For In2S3 (R-3c), which shear strain between [11-20] and [1-100] gives a mean nearest-neighbour distance of 2.5492 Å, within 0.0010 Å? Each run is a PET-MAD-S 1.6 calculation in UPET 0.3.1. Only the following settings are available: 0, +1.8, +3.6 and +5.4 %.

A first calculation at 0 % yields 2.5629 Å.

A value that is too high at an end setting leaves one direction open. The search takes that direction. +3.6 % gives 2.5494 Å.

This lies within the tolerance. The search ends.